**Choosing the biaxial strain in the (010) plane for MnNiB2P2 (Pm) to reach a set mean nearest-neighbour distance**

This search looks for the biaxial strain in the (010) plane that brings the mean nearest-neighbour distance of MnNiB2P2 (Pm) to 2.008 Å, with a tolerance of 0.002 Å, using MACE-MPA-0 calculations run in MACE 0.3.16. The calculations are restricted to the following settings: -2.4, -1.2, 0, +1.2 and +2.4 %.

At 0 %, the starting point, the result is 2.016 Å. Because stretching a crystal usually moves its atoms apart, a result that is too high tells us which side of the range to try next. We therefore choose -2.4 % and obtain 1.998 Å.

Based on a linear estimate through the last two runs, the target should lie at about -1.1 %. At -1.2 %, the nearest available setting, the result is 2.007 Å. The result is close enough to the target of 2.008 Å, and the search stops after three runs.

The complete set of runs, in order of execution, is given in the table that follows.

| strain (%) | mean nearest-neighbour distance (Å) |
|---|---|
| 0 | 2.016 |
| -2.4 | 1.998 |
| -1.2 | 2.007 |